For Cs2O (R-3m), the pressure yielding a band gap of 1.70 eV to within 0.03 eV is sought. r2SCAN calculations with GPAW 26.7.0 are used for this purpose. The search was confined to the discrete settings 0, 0.5, 1 and 1.5 GPa.

At 0 GPa, a value of 1.32 eV is obtained.

The value from the first run at an extreme setting was found to be too low, which left settings on one side only. 0.5 GPa was taken next and gave 1.56 eV.

A linear estimate from the last two runs places the target near 0.79 GPa, so the closest available setting, 1 GPa, is used next and yields 1.71 eV.

The tolerance is therefore satisfied, and the search was completed after three runs.